Our aim is a volume per atom of 10.6 Å³ for LiNbO3 (R3c), within 0.1 Å³. The setting to vary is the biaxial strain in the (11-20) plane, and each run is a PET-OMat-S calculation in UPET. Runs can be done at -3, -1.5, 0, +1.5 and +3 %, but not at any setting in between or beyond.

Our starting point is 0 %, which gives 11.1 Å³. The value we have is too high, and we know that stretching a crystal usually gives it more volume. That points us to -1.5 %. This run gives 10.8 Å³. Drawing a straight line through the last two points puts the target near -2.5 %, so we run at -3 %, the closest setting available, and get 10.6 Å³. That is close enough to the target of 10.6 Å³, so the search ends after three runs.

The following table gathers the runs above, listed in the sequence in which they were performed.

```
strain (%)	volume per atom (Å³)
0	11.1
-1.5	10.8
-3	10.6
```